Using PBEsol in Quantum ESPRESSO 7.5, I compute the bulk modulus of one candidate after another among 15 crystals that contain magnesium until one is at 38.3 GPa to within 6.0 GPa.

From earlier calculations I already have the formation energy of each candidate:

```
candidate     structure  formation energy (eV/atom)
CaMgAsBr           Pmm2                      −1.051
MgZrAlIr          F-43m                      −0.642
MgZnCd2S4          P3m1                      −0.855
Mg3GaAs           Pm-3m                       0.082
Mg2Pb      antifluorite                      −0.089
MgZn2Se3           P3m1                      −0.830
Ca2MgSO6          Fm-3m                      −2.308
Ba3MgO4           Pm-3m                      −2.278
Ca2MgAsN         P4/mmm                      −1.057
Mg8SiGe3          Pm-3m                      −0.252
MgBe7C4           P-43m                      −0.035
CaMg3O4           Pm-3m                      −2.727
MgZnAl4O8         F-43m                      −2.880
Sr2MgSO6          Fm-3m                      −2.307
Mg2TiSiO6            R3                      −2.916
```

For crystals that contain magnesium, earlier results suggest that when the formation energy is higher, the bulk modulus is mostly lower. That guides my next pick.

I started with MgZrAlIr and got 149.9 GPa. That is too high, so next is a crystal with a higher formation energy: Mg3GaAs, at 0.082 eV/atom. It gives 38.8 GPa. This is within tolerance, so the search ends here after two runs.